Al3GaAs3P (Pm): locating a target formation energy as a function of share of As replaced by Sb

For Al3GaAs3P (Pm), the share of As replaced by Sb yielding a formation energy of -0.30 eV/atom to within 0.01 eV/atom is sought. PBEsol calculations with CP2K 2026.2 are used for this purpose. The search was confined to the discrete settings 0, 33.3, 66.7 and 100 %.

A value of -0.41 eV/atom results from the initial calculation at 0 %. The value from the first run at an extreme setting was found to be too low, which left settings on one side only. 66.7 % was taken next and gave -0.24 eV/atom. A linear estimate from the last two runs places the target near 43 %, so the closest available setting, 33.3 %, is used next and yields -0.30 eV/atom. The target of -0.30 eV/atom is thus met within the tolerance, and no further runs were required.